Tuning the density of TaNbW2 (P2/m) by biaxial strain in the (001) plane

Calculations with PET-OMat-S in UPET are used to find at which biaxial strain in the (001) plane the density of TaNbW2 (P2/m) equals 15.724 g/cm³, within 0.020 g/cm³. Calculations are available only at -2.4, -1.6, -0.8 and 0 %.

Starting at 0 %, the result is 15.592 g/cm³. So far the value is too low. It is known that stretching a crystal usually lowers its density, and this points to -0.8 % as the next setting. The calculation there gives 15.684 g/cm³. The last step helped but fell short, so -1.6 %, further on, comes next. It yields 15.775 g/cm³. The settings -1.6 % and -0.8 % are neighbours, and the target of 15.724 g/cm³ lies between their results, yet neither result falls within the tolerance. The closer of the two is -0.8 %, with 15.684 g/cm³. A straight line between the two results would reach the target at about -1.15 %.